## Searching among crystals of three elements for a given density

The target is a density of 1.928 g/cm³, within 0.200 g/cm³, among 15 crystals of three elements. Each candidate is calculated separately with PBE in VASP 6.6.1. For all candidates the mean atomic mass is known beforehand:

| candidate | structure | mean atomic mass (u) |
|---|---|---|
| BeAgP | P4/nmm | 49.3 |
| PbAs2S4 | Pnma | 69.3 |
| Hf3Si3N8 | R-3m | 52.3 |
| CoNi3Pd2 | Amm2 | 74.6 |
| LuGaO3 | P6_3/mmc | 58.5 |
| Mg5ZnO6 | C2/m | 23.6 |
| CoAuAs2 | P-3m1 | 101.4 |
| Lu2Hf2O7 | Fd-3m | 74.4 |
| HfSnS4 | Pc | 70.9 |
| GeSnPb8 | R3m | 184.9 |
| TaV5N6 | P-6m2 | 43.3 |
| MgTiO3 | R3c | 24.0 |
| Fe2Co2Ni | C2/m | 57.6 |
| Co2CuO4 | spinel | 35.1 |
| RbNa3H4 | Pm-3m | 19.8 |

The choice is guided by earlier results for crystals of three elements: where the mean atomic mass is higher, the density is mostly higher as well.

The first result, for TaV5N6, is 7.934 g/cm³.

This is more than the target, which points toward a lower mean atomic mass. RbNa3H4, with 19.8 u, gives 1.794 g/cm³.

This crystal is the one looked for, found after two runs.